Calculations with bond-order in LAMMPS are used to find out which strain along [110] under uniaxial stress brings the volume per atom of CdSe (zinc blende) to 27.613 Å³, to within 0.009 Å³. Only a fixed set of settings is available for the runs, namely -1, -0.5, 0, +0.5 and +1 %.

A first run is made at +0.5 %, and it gives 27.642 Å³. The current result is too high. From physics it is known that stretching a crystal usually gives it more volume. Following this, the next run used 0 % and gave 27.596 Å³. No setting gives a result within the tolerance. The settings 0 % and +0.5 % are next to each other, and the target of 27.613 Å³ falls between their results. Of the two, 0 % comes closest with 27.596 Å³, and a linear interpolation places the target at roughly +0.18 %.